Question: which of 13 crystals with the rutile structure has a lattice parameter a of 5.222 Å, within 0.100 Å? The lattice parameter a is calculated with PET-OMat-S+D3(BJ) in UPET 0.3.1, one candidate at a time. The table lists the known mean atomic mass of each candidate.

```
candidate	mean atomic mass (u)
HfSe2	112.14
HgF2	79.53
Se2C	56.65
SiSe2	62.01
HfO2	70.16
Cs2S	99.29
SnO2	50.24
CS2	25.38
Li2S	15.31
Te2C	89.07
SI2	95.29
SeI2	110.92
GeO2	34.88
```

Since earlier results for crystals with the rutile structure mostly pair a higher mean atomic mass with a larger lattice parameter a, the search is guided by the mean atomic mass.

First candidate: SeI2, with 7.992 Å. To lower the result, the next crystal has a lower mean atomic mass: CS2, 25.38 u, giving 5.241 Å. With this result the target 5.222 Å is met, and this crystal is the answer.